Using PBE in ABINIT, the band gap is calculated candidate by candidate until one of the 8 crystals that contain silicon comes within 0.10 eV of 3.57 eV. The geometries come from an earlier relaxation with PBEsol.

Known values of mean atomic mass for all candidates are listed here.

```
candidate             mean atomic mass (u)
Si5Sn3 (P-43m)                          62
TaSiC2 (P6_3mc)                         58
OsSi (P2_13)                           109
VNiSi (half-Heusler)                    46
WMoSi4 (Cmmm)                           65
ZnSiN2 (P3m1)                           30
SiO2 (P6_222)                           20
Ta3Si2Ge4 (C2)                          99
```

Among crystals that contain silicon, a higher mean atomic mass has mostly gone with a smaller band gap in earlier results, and the search uses this as a guide.

First in line is TaSiC2, with a band gap of 0.00 eV. The result falls short of the target. Moving to a lower mean atomic mass, the next candidate is SiO2 (20 u), which gives 5.66 eV. Following a straight line through the previous two results, a mean atomic mass of about 34 u should hit the target. The candidate nearest to that is ZnSiN2 (30 u), giving 0.77 eV. After three runs, the search ends without a match. Judging from the computed results and the search rule, the mean atomic mass of the wanted crystal is expected to lie between 20 u and 30 u. No remaining candidate has a mean atomic mass in that interval. The closest result was that of SiO2, with 5.66 eV.